## The uniaxial strain along z at which BaTiO3 (cubic perovskite) reaches a target volume per atom

We look for the uniaxial strain along z that brings the volume per atom of BaTiO3 (cubic perovskite) to 12.34 Å³ within 0.02 Å³, calculating with LDA in the unnamed plane-wave code. Calculations are available only at the following settings: 0, +0.6, +1.2, +1.8, +2.4 and +3 %.

The first run, at +1.8 %, gives 12.40 Å³. Because stretching a crystal usually gives it more volume, a result that is too high tells us which side to search next. The protocol takes +0.6 % and obtains 12.26 Å³. A linear estimate from the last two points puts the target near +1.29 %, so the run is made at +1.2 %, the closest setting available, and gives 12.33 Å³. The result lies close enough to the target of 12.34 Å³, and the search stops after three runs.